### What pressure gives Sc3GaO6 (R3) the band gap we are after

The aim was a band gap of 4.41 eV for Sc3GaO6 (R3), within 0.01 eV, by adjusting the pressure. All runs were LDA calculations in Quantum ESPRESSO. The set-up only allows runs at 0, 4, 8 and 12 GPa, so I can't check any intermediate values.

Starting at 0 GPa, I obtained 4.35 eV. The first run used a setting at one end of the range, and its result was too low. That leaves only the settings on one side, so I tried 4 GPa next, which gave 4.41 eV. That falls within the tolerance, so no further runs were needed.